### Search over pressure for the mean nearest-neighbour distance of Hg3Te2Se (I-4m2)

Calculations with PBEsol in CP2K 2026.2 determine the pressure at which the mean nearest-neighbour distance of Hg3Te2Se (I-4m2) comes to 2.73 Å, within 0.01 Å. The available settings are limited to 0, 2, 4 and 6 GPa.

The first run, at 0 GPa, gives 2.77 Å.

So far the value was too high. The next setting, 4 GPa, lies on the side indicated by the fact that pressure usually brings the atoms closer together. Its result was 2.70 Å.

A straight line through the last two runs reaches the target at about 2.3 GPa. The nearest available setting, 2 GPa, gives 2.73 Å.

The target of 2.73 Å is met within the tolerance, and the search is complete.